# Screening point defects in crystals that contain tungsten by change in volume per atom

The task is to find, among 11 point defects in crystals that contain tungsten, a crystal whose change in volume per atom is -0.9 % to within 0.1 %. I run PET-OMAD-S+D3(BJ) calculations in UPET 0.3.1 for one candidate after another.

The table shows the distance to the site's neighbours of the candidates, taken from earlier calculations.

| candidate | crystal structure | defect | mean distance to neighbours (Å) |
|---|---|---|---|
| WMoSe4 | P-6m2 | As-doped, cell of 24 atoms | 2.55 |
| WMo3S8 | Pmm2 | As-doped, cell of 24 atoms | 2.54 |
| W2Se3S | P3m1 | 16.7% Br | 2.63 |
| WS2 | P6_3/mmc | P-doped, cell of 24 atoms | 2.43 |
| W4Te3Se5 | Cm | Cl-doped, cell of 24 atoms | 2.45 |
| W2TeSe3 | P3m1 | 16.7% Sb | 2.78 |
| WMoTe2Se2 | P3m1 | I-doped, cell of 24 atoms | 2.70 |
| W2SeS3 | R3m | Sb-doped, cell of 24 atoms | 2.72 |
| W3MoS8 | Imm2 | V-doped, cell of 24 atoms | 2.33 |
| WMo2Se6 | Cm | As-doped, cell of 27 atoms | 2.55 |
| WMoS4 | R3m | V-doped, cell of 24 atoms | 2.32 |

I choose the next candidate using a trend from earlier results: in point defects in crystals that contain tungsten, a larger distance to the site's neighbours mostly comes with a larger change in volume per atom.

1. I start with Cl-doped W4Te3Se5, whose change in volume per atom comes out as -0.3 %.
2. The result lies above the target. Next I take V-doped W3MoS8, with a smaller distance to the site's neighbours of 2.33 Å, and obtain -0.9 %.

This candidate is the one I wanted, found after two runs.